## Workflow record: mean nearest-neighbour distance of LaAlO3 (cubic perovskite) controlled by share of La replaced by Y

The question was which share of La replaced by Y gave LaAlO3 (cubic perovskite) a mean nearest-neighbour distance of 2.039 Å, within 0.003 Å. It was answered with calculations using PBE in VASP. Calculations could be carried out only at 0, 33.3, 66.7 and 100 %.

At 0 %, the first run gave 2.063 Å. A value that was too high came from the first run, which had used the setting at the end of the range. The search therefore continued with 33.3 % on the only side left, and this run gave 2.040 Å. The result lay close enough to the target of 2.039 Å, so the search stopped here.